The share of P replaced by As is sought at which AlP (zinc blende) has a static permittivity of 11.6 within 0.1. Each run is a PBE calculation in VASP. The choice of setting is restricted to 0, 25, 75 and 100 %.

Starting at 0 % gives 10.4. The first run used an extreme setting and gave a value that is too low, which leaves settings on one side only. The next is 75 %, giving 11.3. The last two runs, joined by a straight line, reach the target at about 100 %. The run at 100 %, the nearest setting, yields 11.6. The target 11.6 is met within the tolerance, which ends the search after three runs.

The runs are given below in the sequence in which they were performed.

| share replaced (%) | static relative permittivity |
|---|---|
| 0 | 10.4 |
| 75 | 11.3 |
| 100 | 11.6 |